This section looks for a density of 17.134 g/cm³ among 10 crystals that contain lithium, with a tolerance of 0.200 g/cm³. Calculations use r2SCAN in the unnamed code and are done one by one. The table below gives the known mean atomic mass for each candidate.

\begin{tabular}{lrr}
\hline
candidate & structure & mean atomic mass (u) \\
\hline
Li2TaNbO6 & C2 & 38.4 \\
LiNbO3 & C2/m & 29.6 \\
LiAgO & half-Heusler & 43.6 \\
Li2In4Bi2Se3S & C2 & 96.7 \\
LiAu8 & I4/mmm & 175.9 \\
LiHf2BiO6 & P4/mmm & 66.9 \\
CsLiMoO4 & F-43m & 42.8 \\
Li4SO & P4/mmm & 12.6 \\
LiTe2O6 & Fd-3m & 39.8 \\
LiCoF4 & P2\_1/c & 23.6 \\
\hline
\end{tabular}

For crystals that contain lithium, a higher mean atomic mass mostly goes with a higher density. The choice of candidate follows this.

We start with LiHf2BiO6, which gives 8.201 g/cm³. Too low. Next is LiAu8, whose mean atomic mass is higher at 175.9 u. The result is 17.145 g/cm³. This crystal matches the target. No further candidates are needed.